**Matching a shear modulus within crystals that contain sulfur**

Among 14 crystals that contain sulfur, one with a shear modulus of 29 GPa (tolerance 1 GPa) is wanted. Candidates are calculated singly with MACE-MPA-0+D3(BJ) in MACE.

Known values of volume per atom from earlier calculations are collected here for all candidates.

```
candidate    structure  volume per atom (Å³)
Cu2Bi2SeSO2       P4mm                 16.37
InS           P6_3/mmc                 27.12
Cd3Hg2SeS4         R3m                 26.32
Lu4S5O              Cm                 20.01
CaSO4            F-43m                 25.43
Zn4Cd4Te7S          Cm                 30.36
Zn3Cd5S8            Cm                 22.90
Zn2Cd4SeS5        P3m1                 23.79
In2SeS           P-3m1                 28.80
In2CuAgS4        P-4m2                 22.68
Hf2Se3S          P-3m1                 23.35
In6Te2Se3S          Cm                 31.43
ZrHf2SnS8         P2/m                 22.00
BeCdSeS           P3m1                 20.98
```

Earlier results for crystals that contain sulfur show that those with a larger volume per atom mostly have a lower shear modulus. This guides the choice of the next candidate. We start with In6Te2Se3S. Its shear modulus comes out as 13 GPa. That is too low, so a crystal with a smaller volume per atom comes next: Hf2Se3S, with a volume per atom of 23.35 Å³. It gives 29 GPa. With this result, the sought crystal is found and the search is complete.